The lattice parameter b of YSc2GaN4 (Cm) versus the pressure, and where it meets the target

Here the goal is a lattice parameter b of 3.1703 Å for YSc2GaN4 (Cm), within 0.0030 Å, and the setting to vary is pressure. All runs use PBEsol in VASP. As for the grid, it covers 0, 4, 8, 12 and 16 GPa and nothing in between, since no other settings could be run.

A first run at 4 GPa yields 3.1630 Å. So far the result is too low, and pressure usually shortens the lattice parameters. That points to 0 GPa, and running it gave 3.1798 Å. Neither 0 GPa nor 4 GPa gets within tolerance, although 3.1703 Å lies between their results and no setting sits between them. Best of the two is 4 GPa with 3.1630 Å. Linear interpolation suggests the target corresponds to about 2.3 GPa.